Using Quantum ESPRESSO with PBEsol, we search for the thickness of a film with (10-11) faces at which the density of states near the Fermi level of Rh (hcp) comes to 1.744 states/eV per atom within 0.004 states/eV per atom. The choice is restricted to the settings 6.2, 8.2, 10.3 and 12.3 Å, since runs are possible at these values only.

The search begins at 6.2 Å, with a result of 1.765 states/eV per atom. With the first run already at an end of the range and its value too high, there was just one direction left to go. Moving that way to 10.3 Å gave 1.705 states/eV per atom. The target is now enclosed by the results at 6.2 Å and 10.3 Å. Trying 8.2 Å, which lies between them, gives 1.742 states/eV per atom. This is close enough to the target of 1.744 states/eV per atom, within the tolerance, and the search ends after three runs.